We set out to find which of 10 crystals with the zinc-blende structure has a maximum zone-centre phonon frequency without LO shift of 106 cm⁻¹, within 10 cm⁻¹, calculating the maximum zone-centre phonon frequency without LO shift with MACE-MPA-0 in MACE 0.3.16 for one candidate at a time.

Earlier calculations have already given the bulk modulus for every candidate, and these values are collected in the following table.

\begin{tabular}{lr}
\hline
candidate & bulk modulus (GPa) \\
\hline
GePb & 30 \\
ScN & 142 \\
GaP & 80 \\
BP & 149 \\
ZnO & 129 \\
AlP & 96 \\
HgSe & 40 \\
ZnS & 71 \\
AlAs & 86 \\
GaAs & 65 \\
\hline
\end{tabular}

Since earlier work on crystals with the zinc-blende structure found that a higher bulk modulus usually accompanies a higher maximum zone-centre phonon frequency without LO shift, the candidates were chosen with this in mind.

Our starting point was ZnO, for which the calculation gave 355 cm⁻¹. The result was too high. We therefore chose a candidate with a lower bulk modulus, HgSe with 40 GPa, and obtained 104 cm⁻¹. That matches the target of 106 cm⁻¹, and the search was complete.